### Searching among crystals of three elements for a chosen minimum direct gap

Among 8 crystals of three elements, the aim is one with a minimum direct gap of 0.9 eV, give or take 0.1 eV. The minimum direct gap is calculated with HSE06@PBE in GPAW for one candidate after another. The atoms sit where a prior relaxation with PBE placed them. The mean atomic mass of every candidate is already known and is listed below.

```
candidate         mean atomic mass (u)
InAlSb2 (P-4m2)                   96.3
Be2HgS3 (P6_3mc)                  52.5
Ba2In2O5 (Ima2)                   64.9
MgZn3Se4 (P3m1)                   67.0
Ag3BrCl2 (Immm)                   79.1
Al3GaS6 (R3)                      34.3
Al2SiO5 (Pnnm)                    20.3
WSnO5 (I4mm)                      54.6
```

Among crystals of three elements, a higher mean atomic mass has mostly gone together with a smaller minimum direct gap in earlier results, and that pattern guides the search.

To begin, Ba2In2O5 is calculated. Its minimum direct gap is 2.1 eV. Since the value is above the target, MgZn3Se4 follows, its mean atomic mass of 67.0 u being higher. It returns 2.3 eV. The rule of thumb fails for MgZn3Se4, whose result moves away from the target. Something besides mean atomic mass matters, so more candidates follow. Since the value is above the target, Ag3BrCl2 follows, its mean atomic mass of 79.1 u being higher. It returns 2.7 eV. That result for Ag3BrCl2 does not fit the rule of thumb, showing that more than mean atomic mass is at play. More candidates remain to be tried. Since the value is above the target, InAlSb2 follows, its mean atomic mass of 96.3 u being higher. It returns 0.9 eV. That matches the target of 0.9 eV, so this crystal is the one sought.